For W4Se7S (P3m1), the question was at which biaxial strain in the (0001) plane its density would equal 9.229 g/cm³, within 0.030 g/cm³. It was answered with PBE+D3(BJ) calculations run in GPAW 26.7.0. The calculations could be set up only at the following settings: -2, -1, 0, +1 and +2 %.

The first run, at 0 %, gave 9.377 g/cm³. At this point the result was too high. It is known that stretching a crystal usually lowers its density, so the search moved to +1 %. This gave 9.232 g/cm³. Since this lay within the tolerance, the search was complete.